### Biaxial strain in its plane required for a given mean nearest-neighbour distance of Sr2CuI2O2 (single layer)

For Sr2CuI2O2 (single layer), the biaxial strain in its plane is sought at which the mean nearest-neighbour distance equals 2.575 Å within 0.002 Å. All runs use PBE in VASP 6.6.1. Calculations are available only at the following settings: -1, -0.5, 0, +0.5 and +1 %.

The first run, at 0 %, gives 2.589 Å. So far the result is too high, and stretching a crystal usually moves its atoms apart. The search therefore moves to -1 %, which gives 2.574 Å. With that, the result lies within the tolerance, and the search stops after two runs. Interpolation between the runs places an exact 2.575 Å at roughly -0.933 %.